The question is which of 9 crystals that contain aluminium has a formation energy of -0.4504 eV/atom, within 0.0200 eV/atom. The formation energy is calculated with PBEsol in GPAW, one candidate at a time. Input data: the mean nearest-neighbour distance of each candidate, from earlier calculations.

| candidate | mean nearest-neighbour distance (Å) |
|---|---|
| Hf3Ti3Al6C10 (P-3m1) | 2.0890 |
| AlGa3Sb3As (Amm2) | 2.5699 |
| Al2Cu2Au3Pd2 (P3m1) | 2.5772 |
| Al10CoW (R-3) | 2.6657 |
| ScAl2 (cubic Laves) | 2.8157 |
| La2AlBiO6 (P4/mmm) | 2.1164 |
| AlGa2As3 (P-4m2) | 2.4614 |
| Ta3NbAl12 (Im-3m) | 2.8064 |
| Al3Ru (P4_2/mnm) | 2.4429 |

The choice of candidates relies on earlier results for crystals that contain aluminium. There, the formation energy mostly rises with the mean nearest-neighbour distance. Those with a larger mean nearest-neighbour distance mostly have a higher formation energy.

The search starts with AlGa3Sb3As. The calculated formation energy is -0.1474 eV/atom. Too high. The next pick is AlGa2As3, whose mean nearest-neighbour distance is smaller, at 2.4614 Å. It gives -0.3473 eV/atom. A linear estimate from the last two results gives a mean nearest-neighbour distance of about 2.4054 Å. The closest remaining candidate is Al3Ru, with 2.4429 Å. Its result is -0.4444 eV/atom. This is the crystal looked for. The search concludes.